**Fe2Co3Pt3 (P-4m2): setting the strain normal to the plane by biaxial strain in the (001) plane**

The question is which biaxial strain in the (001) plane brings the strain normal to the plane of Fe2Co3Pt3 (P-4m2) to -0.948 %, within 0.200 %. Calculations with AM05 in VASP 6.6.1 answer it. Runs are possible only at -1.6, -0.8, +0.8 and +1.6 %.

At -0.8 %, the first result is 0.927 %.

So far the result is too high. Since a crystal that is stretched in a plane usually gets thinner across it, the next setting is +1.6 %. It gave -1.890 %.

A straight line through the last two results points to roughly +0.80 %. The next run uses +0.8 %, the nearest setting. It yields -0.939 %.

The result lies within the tolerance. No further runs are needed.